### Target net spin moment per atom among crystals of space group P-3m1

Which of 11 crystals of space group P-3m1 has a net spin moment per atom of 0.332 μB, to within 0.040 μB? Calculations with LDA in SIESTA, one candidate at a time, answer this. For the structures, we used geometries relaxed with PBEsol. From previous calculations, the density of states near the Fermi level of each candidate is as follows.

```
candidate  DOS within 0.2 eV of the Fermi level (states/eV per atom)
Na2MnN2                                                        0.410
Co2Ir                                                          1.004
CaMn2Sb2                                                       1.147
CrFeTe2                                                        0.530
Mg2CuO3                                                        0.654
NiPd                                                           1.985
Ba2TiMoS6                                                      0.458
MnPdTe2                                                        0.548
TiNb2O6                                                        0.713
MnFe3Co2                                                       1.143
Cr3NiSb4                                                       0.757
```

Previous results for crystals of space group P-3m1 point to a trend: a higher density of states near the Fermi level mostly comes with a larger net spin moment per atom. The search follows this trend.

1. We start with Ba2TiMoS6, which gives 0.000 μB.
2. The result is too low. Choosing a higher density of states near the Fermi level, we take TiNb2O6, whose density of states near the Fermi level is 0.713 states/eV per atom, and get 0.206 μB.
3. From a straight line through the last two results, the density of states near the Fermi level we want is about 0.869 states/eV per atom. The nearest remaining candidate is Cr3NiSb4 (0.757 states/eV per atom), giving 1.022 μB.

Outcome: no match. The density of states near the Fermi level being sought should lie between 0.713 states/eV per atom and 0.757 states/eV per atom, judging by the results and the rule behind the search, yet no untried candidate has a density of states near the Fermi level in that interval. The best we managed was 0.206 μB, for TiNb2O6.